Calculations with PBEsol in VASP 6.6.1 were used to find the share of Cd replaced by Ca at which the density of CdO (rock salt) is 5.889 g/cm³, within 0.200 g/cm³. Only 0, 25, 50, 75 and 100 % can be run, and nothing in between.

A first run at 25 % yields 6.967 g/cm³. That is too high, and one run does not show which direction helps, so I ran 75 % as well: 4.582 g/cm³. A straight line through the last two runs hits the target at about 48 %. The nearest available setting is 50 %, which gives 5.767 g/cm³. That is close enough to 5.889 g/cm³ to be within the tolerance, so no further runs are needed.